Finding the pressure that gives ScZrInCo2 (Cmmm) a chosen density

At which pressure does the density of ScZrInCo2 (Cmmm) reach 8.11 g/cm³, within 0.02 g/cm³? This section answers the question with LDA calculations in VASP. Keep in mind that the settings are fixed in advance. Only 0, 2.5, 5 and 7.5 GPa can be used.

The first run, at 5 GPa, gives 8.00 g/cm³.

To correct a value that is too low, we use the fact that pressure raises the density. This leads to 7.5 GPa, and the run gives 8.12 g/cm³.

This is within the tolerance, so the search ends after two runs.